We look for the biaxial strain in the (001) plane that brings the volume per atom of NbC (rock salt) to 10.81 Å³, within 0.02 Å³, calculating each setting with PBEsol in GPAW 26.7.0. Only the settings -2.4, -1.6, -0.8 and 0 % are available, so the search is limited to these values.

The search opens with a run at 0 %, which gives 10.96 Å³. The current value is too high. From physics, stretching a crystal usually gives it more volume. That points us to -1.6 %, and the run gives 10.67 Å³. A straight line through the last two runs reaches the target at about -0.83 %. The nearest available setting is -0.8 %, which gives 10.82 Å³. That result is close enough to the target of 10.81 Å³, and we stop after three runs.

The table below lists all runs described above, in the order in which they were made.

```
strain (%),volume per atom (Å³)
0,10.96
-1.6,10.67
-0.8,10.82
```